**Search over biaxial strain in the (001) plane for a set Drude plasma energy in TaC (rock salt)**

Target: a Drude plasma energy of 8.362 eV for TaC (rock salt), within 0.020 eV. The setting varied is biaxial strain in the (001) plane, and each run uses r2SCAN in the unnamed plane-wave code. Only the following settings can be calculated: -1.6, -0.8, 0, +0.8 and +1.6 %.

At 0 %, the first result is 8.452 eV.

The value is too high. With only one run the direction is unknown, so a second run follows at +0.8 %, giving 8.362 eV. That is close enough to 8.362 eV, and the search finishes here.